Out of 8 arsenic-doped crystals that contain antimony, I looked for one with a maximum gap near the Fermi level of 0.480 eV, within 0.050 eV. Each candidate was calculated in turn using PBEsol in VASP.

For each of the candidates, the distance to the site's neighbours is known from previous calculations. These values are given below.

```
candidate    crystal structure                             defect  mean distance to neighbours (Å)
Al3Ga3Sb2P4               Pmm2         As-doped, cell of 24 atoms                            2.468
Al5In3Sb8                   Pm         As-doped, cell of 32 atoms                            2.566
CdSb2O6                  P-31m         As-doped, cell of 27 atoms                            1.868
Al3Sb2P                   Imm2         As-doped, cell of 30 atoms                            2.486
InSb3Te6                     –  As-doped, sheet, cell of 20 atoms                            2.738
KMgSb                   P6_3mc         As-doped, cell of 24 atoms                            2.632
GeSb2Te3Se                   –  As-doped, sheet, cell of 28 atoms                            2.723
KBi2SbO6                    R3         As-doped, cell of 40 atoms                            1.887
```

Previous results indicate that, for arsenic-doped crystals that contain antimony, those with a larger distance to the site's neighbours tend to have a smaller maximum gap near the Fermi level. I used this to select the candidates.

For the first candidate, As-doped Al3Sb2P, the maximum gap near the Fermi level is 0.794 eV. As this is too high, a crystal with a larger distance to the site's neighbours was needed, and As-doped KMgSb, at 2.632 Å, gives 0.472 eV. As this falls within the tolerance, this crystal is the one sought, and no further crystals were examined.